# The pressure at which BaMg2Sb2 (P-3m1) reaches a given lattice parameter c

At what pressure does the lattice parameter c of BaMg2Sb2 (P-3m1) come to 8.029 Å, within 0.020 Å? This is answered by calculations with AM05, carried out in Quantum ESPRESSO. The data set contains runs for 0, 1.5, 3 and 4.5 GPa, and for no other settings.

A first run is made at 1.5 GPa. It gives 7.988 Å.

At this point the value is too low. The search continues on the side given by the fact that pressure usually shortens the lattice parameters, which leads to 0 GPa and a result of 8.094 Å. The search stops here without a setting that fits. The neighbouring settings 0 GPa and 1.5 GPa give results on both sides of 8.029 Å, but both are outside the tolerance. The closer of the two is 1.5 GPa, with 7.988 Å. A straight line between them suggests about 0.9 GPa as the point where the target would be met.